Goal: among 14 crystals of space group Pm, find one with a density of 5.07 g/cm³, within 0.20 g/cm³. Density is calculated one candidate at a time with MACE-MPA-0 in MACE 0.3.16.

Known mean atomic mass for each candidate:

\begin{tabular}{lr}
\hline
candidate & mean atomic mass (u) \\
\hline
Ga4AsP2N & 53.7 \\
ZrGe3O8 & 36.4 \\
NiPtRu2Si4 & 71.0 \\
SiGePb2O8 & 53.6 \\
Al3Ga3In2N8 & 39.5 \\
CoNiRu2Si4 & 54.0 \\
Ni4Ir4Si5Ge3 & 85.1 \\
FeCo2Ni5 & 58.4 \\
CdSiH2O4 & 25.8 \\
Ti2PtIrSi4 & 74.4 \\
PdPt3TeS3 & 114.4 \\
Ge6SnPb & 95.2 \\
Al2In2PN3 & 44.6 \\
FeNi3B4 & 34.4 \\
\hline
\end{tabular}

Guide for the selection: in earlier results for crystals of space group Pm, mean atomic masses and densities mostly rise together.

The first crystal calculated is Ni4Ir4Si5Ge3, with a density of 10.13 g/cm³.

Result too high. Next candidate CdSiH2O4, mean atomic mass 25.8 u, lower than before. Result 4.97 g/cm³.

This crystal is the one the search was looking for.